Problem: at which pressure does the minimum direct gap of YAlInN3 (Imm2) reach 1.81 eV, to within 0.02 eV? This is answered by calculations with PBEsol in GPAW. Only 0, 4, 8 and 16 GPa may be used as settings for the runs.

Run 1 at 0 GPa: 1.40 eV. Since the first run was already at an end of the range and came out too low, all remaining settings lie on one side. 8 GPa is next and gives 1.63 eV. Linearly, the target would lie at about 14.3 GPa. The closest setting available is 16 GPa. It gives 1.82 eV. That is close enough to the target, so we stop here.

The runs described above are collected in the following table, in the order they were performed.

<table>
<tr><th>pressure (GPa)</th><th>minimum direct gap (eV)</th></tr>
<tr><td>0</td><td>1.40</td></tr>
<tr><td>8</td><td>1.63</td></tr>
<tr><td>16</td><td>1.82</td></tr>
</table>